We look for the biaxial strain in the (001) plane that brings the density of ZrHfW4 (F-43m) to 14.35 g/cm³, within 0.03 g/cm³, calculating each setting with PBE in VASP. We can only run the calculations at 0, +1.5, +3 and +4.5 %.

The search opens with a run at 0 %, which gives 14.98 g/cm³. The value so far is too high. Since stretching a crystal usually lowers its density, we move to +3 %, which gives 14.56 g/cm³. A linear estimate based on the last two runs gives +4.5 %. Next is +4.5 %, the closest available setting, with a result of 14.37 g/cm³. This meets the target of 14.35 g/cm³ within the tolerance. The search is complete.